## Which of the crystals that contain selenium has the wanted volume per atom

Which of 10 crystals that contain selenium has a volume per atom of 22.019 Å³, within 0.300 Å³? The volume per atom is calculated for one candidate at a time with rev-vdW-DF2 in VASP. The mean atomic mass of each candidate is listed below. These values are already known.

| candidate | structure | mean atomic mass (u) |
|---|---|---|
| Ga4TeSeS2 | Cm | 68.7 |
| GeSb2Te3Se | Cm | 111.1 |
| ZrSnSe2S2 | Pm | 72.0 |
| MoSeS | P-3m1 | 69.0 |
| Ti2Se2C | I4/mmm | 53.1 |
| ZnPbSeS | P6_3mc | 95.9 |
| Ta2PdSe6 | C2/m | 104.7 |
| FeNiTeSe | Pmm2 | 80.3 |
| Ni2SeS | P3m1 | 57.1 |
| ZrVSe4 | P2/m | 76.3 |

Among crystals that contain selenium, those with a higher mean atomic mass mostly have a larger volume per atom. Earlier results show this. The search uses it.

The first calculation, for ZnPbSeS, gives 25.631 Å³.

The result lies above the target. Next is ZrVSe4, with a lower mean atomic mass of 76.3 u. It gives 22.234 Å³.

Its value meets the target of 22.019 Å³. This is the crystal that was looked for.